**Adjusting biaxial strain in the (0001) plane to bring ZnCdSe2 (P3m1) to a target mean nearest-neighbour distance**

Question: at which biaxial strain in the (0001) plane does the mean nearest-neighbour distance of ZnCdSe2 (P3m1) reach 2.4850 Å, within 0.0020 Å? I answer it with PBEsol calculations in GPAW. Runs are possible at -3.6, -2.4, -1.2 and 0 % only, so I have to work with those points.

First run at 0 %: 2.4900 Å.

Stretching a crystal usually moves its atoms apart. With the current value too high, that points me to -2.4 %, and the run there gives 2.4716 Å.

The linear estimate from the last two runs is about -0.7 %. Nearest setting available: -1.2 %. Result: 2.4808 Å.

Between -1.2 % and 0 % there is no further setting to try. Their results bracket 2.4850 Å, but neither falls within the tolerance. I note -1.2 % as the closest, with 2.4808 Å, and a linear estimate of about -0.7 % for where 2.4850 Å would be reached.